Choosing from crystals of space group P2_1/m on the basis of density of states near the Fermi level

This entry seeks a crystal with a density of states near the Fermi level of 0.850 states/eV per atom, within 0.030 states/eV per atom, among 8 crystals of space group P2_1/m. Each candidate is calculated in turn with LDA, using SIESTA.

Values of the mean nearest-neighbour distance from earlier calculations are given for each candidate in the table below.

| candidate | mean nearest-neighbour distance (Å) |
|---|---|
| NiPtGe2 | 2.3808 |
| Ti2CuIr | 2.5182 |
| Pd3Ir | 2.6578 |
| Ti2CuRu | 2.4724 |
| PdPtSi2 | 2.4226 |
| PdIrSi2 | 2.4010 |
| PtIrSi2 | 2.3985 |
| NiPdGe2 | 2.3778 |

The choice is guided by earlier results for crystals of space group P2_1/m, in which a larger mean nearest-neighbour distance is mostly accompanied by a higher density of states near the Fermi level. Starting with PtIrSi2, one obtains 0.134 states/eV per atom. The value lies below the target, so Ti2CuRu, whose mean nearest-neighbour distance of 2.4724 Å is larger, is calculated next, giving 0.830 states/eV per atom. With 0.830 states/eV per atom, Ti2CuRu satisfies the target of 0.850 states/eV per atom, after two runs.